# Which of the crystals of space group Im-3m has the target Young's modulus?

Which of 12 crystals of space group Im-3m has a Young's modulus of 222 GPa, within 10 GPa? We calculate the Young's modulus one candidate at a time with PET-OMAD-S in UPET.

From earlier calculations, the volume per atom is already known for every candidate:

```
candidate  volume per atom (Å³)
Sc3AlIr4                   15.4
Zr4Pt7Ge6                  16.5
Al4CoRu3                   12.7
Sc3TiRu4                   15.3
Ta7W                       17.3
SrCa3Pb12                  29.1
YSc3Cu4                    17.4
Ti4Fe3Re                   13.1
Re3MoO12                   13.3
TiRu4Si3                   12.6
Li3ScPd4                   14.0
ScAl3Ir4                   14.0
```

Past results for crystals of space group Im-3m point the way: a larger volume per atom has mostly come with a lower Young's modulus, and the choice follows from that. To start, we calculate Zr4Pt7Ge6 and get 116 GPa. Too low a value calls for a smaller volume per atom. The candidate TiRu4Si3, with 12.6 Å³, is calculated next and gives 326 GPa. Being too high, this points towards a larger volume per atom. The candidate Sc3AlIr4, with a volume per atom of 15.4 Å³, gives 219 GPa. We have our answer: Sc3AlIr4, with 219 GPa. That took three runs.